The pressure is sought at which KTaS3 (R3m) has a density of 4.85 g/cm³, to within 0.02 g/cm³. The density is calculated with r2SCAN using VASP. Calculations are available only at the following settings: 0, 2, 4, 6 and 8 GPa.

Starting at 4 GPa, the calculation returns 4.75 g/cm³.

It is known that pressure raises the density. As the value was too low, the search moved to 8 GPa, and the result was 4.96 g/cm³.

A linear estimate based on the last two runs points to about 5.9 GPa, and the nearest available setting, 6 GPa, yields 4.86 g/cm³.

This is within the tolerance, and the search was stopped after three runs.